Among 13 crystals with the Heusler structure, we look for a Debye temperature of 511.6 K, allowing a tolerance of 10.0 K. The Debye temperature is computed with MACE-MPA-0 in MACE 0.3.16, one candidate at a time. The table below lists the volume per atom of the candidates, as obtained in earlier calculations.

```
candidate  volume per atom (Å³)
ZrCu2Ag                    16.1
CsNa2Sb                    33.0
LiMg2Zn                    18.0
Li2LaAl                    21.0
Al2NiRu                    12.8
TiNbMo2                    16.6
ZrCdCu2                    16.6
MnInCo2                    13.7
MnCo2Pb                    14.5
Li2LaGa                    20.3
Li2LaCd                    23.5
LiAl2Co                    12.4
Li2LaIn                    22.2
```

In crystals with the Heusler structure, as earlier results show, those with a larger volume per atom mostly have a lower Debye temperature. The search is directed accordingly.

1. For Li2LaAl, the first candidate, the Debye temperature comes out as 362.0 K.
2. This is too low, so a crystal with a smaller volume per atom comes next: MnCo2Pb, whose volume per atom is 14.5 Å³. It gives 326.6 K.
3. Against the expected trend, MnCo2Pb moves the result away from the target, which shows that the volume per atom is not all that counts. We continue the search. With the result below the target, we continue with Al2NiRu, whose volume per atom is smaller at 12.8 Å³. It gives 513.5 K.

This crystal is therefore the one that was sought, and the search ends after three runs.